At which thickness of a film with (001) faces does the density of states near the Fermi level of ZrSi2 (Cmcm) come to 0.556 states/eV per atom, within 0.009 states/eV per atom? This is determined by calculations with PBE in VASP 6.6.1. Runs can only be made at the following settings: 3.7, 5.5, 7.4 and 9.2 Å.

Run 1 at 5.5 Å: 0.519 states/eV per atom. Since the value is too low and one run does not show the trend, the next run is at 3.7 Å. Result: 0.558 states/eV per atom. The search ends here, since the result is close enough to the target. Total: two runs.